The question addressed is at which biaxial strain in the (100) plane the density of MnFe2Ni3 (Pmmm) reaches 8.621 g/cm³, within 0.030 g/cm³. This is answered by PET-OMat-S calculations in UPET 0.3.1. Runs are possible at -3.6, -2.4, -1.2 and 0 % and at no other settings.

A first run was made at 0 %, giving 8.322 g/cm³. Because stretching a crystal usually lowers its density, a value that is too low indicates on which side the next setting should lie. The run is therefore made with −2.4 %. It gives 8.638 g/cm³.

The result lies within the tolerance of the target, and no further runs are made. In total, two runs were required. From interpolation between the runs, exactly 8.621 g/cm³ is estimated to occur at about −2.27 %.